At which pressure does the density of FeNi (P4/mmm) reach 8.61 g/cm³, within 0.01 g/cm³? We answer this with PBE calculations in GPAW 26.7.0. The available runs cover 0, 1.5, 3 and 6 GPa and no other settings.

Starting from 1.5 GPa, the calculation returns 8.43 g/cm³. Setting 3 GPa is tried next and gives 8.49 g/cm³. The choice follows from the last result being too low, since pressure raises the density.

Drawing a straight line through the last two points gives about 6.0 GPa. The nearest setting we can use, 6 GPa, yields 8.62 g/cm³. The result is close enough to 8.61 g/cm³, and no further runs are needed.

Table of runs to date, in the order performed:

| pressure (GPa) | density (g/cm³) |
|---|---|
| 1.5 | 8.43 |
| 3 | 8.49 |
| 6 | 8.62 |